Data on crystals of space group P3m1: selection by elastic constant C13

Among 11 crystals of space group P3m1, a crystal with an elastic constant C13 of 36.98 GPa, within 2.00 GPa, is sought. Calculations with PBE in GPAW are carried out for one candidate after another.

For each candidate, the volume per atom had already been calculated. These values are collected in the table below.

| candidate | volume per atom (Å³) |
|---|---|
| ScAlN2 | 12.56 |
| Si3GeC4 | 10.99 |
| MgCd3S4 | 25.18 |
| ZnCd2Te2Se | 31.48 |
| Si5Sn | 22.78 |
| InCuTe2 | 31.08 |
| Zn2HgTe2S | 28.44 |
| Cd3TeSeS | 30.29 |
| Si4SnC5 | 11.64 |
| MgZn2CdS4 | 22.27 |
| La2LuYO6 | 15.08 |

For crystals of space group P3m1, earlier results indicate that the elastic constant C13 mostly falls as the volume per atom rises. Candidates were therefore chosen on this basis.

First, Zn2HgTe2S is calculated, giving an elastic constant C13 of 28.74 GPa.

With the result too low, MgCd3S4 is taken next, as its volume per atom of 25.18 Å³ is smaller. It gives 38.25 GPa.

MgCd3S4 meets the target with 38.25 GPa, after two runs.